Searching crystals that contain yttrium for a chosen density

Among 15 crystals that contain yttrium, we search for one whose density equals 5.47 g/cm³ to within 0.10 g/cm³. Each candidate is calculated in turn with PBE in the unnamed code.

We start from the mean atomic mass of the candidates, which is known and listed here.

```
candidate          mean atomic mass (u)
NaY (Pmma)                           56
YTiGeAs3 (Cmmm)                      72
Y2AlN3 (P-3m1)                       41
YSiF3 (P4/mbm)                       35
YGaC2N2 (C2/m)                       35
YAl2N3 (P6/mmm)                      31
LuY3O2 (R-3m)                        79
CaYS6 (Pm-3m)                        40
Y3Si5 (P-62m)                        51
CaYC2N2 (P-1)                        30
YSb3As4 (Pm-3m)                      94
YCuBP (P4/mmm)                       49
Y3NbO2 (P4/mmm)                      65
Li2YAl3 (P6/mmm)                     31
Y3Nb (Cu3Au type)                    90
```

Earlier results give a useful pointer here: among crystals that contain yttrium, those with a higher mean atomic mass tend, in most cases, to have a higher density as well.

1. The search starts with Li2YAl3, whose density is found to be 2.34 g/cm³.
2. That falls short of the target, which points to a higher mean atomic mass. The next candidate is Y3Nb (90 u), and it yields 5.45 g/cm³.

That crystal meets the target within the tolerance, so the search concludes here, having taken two runs.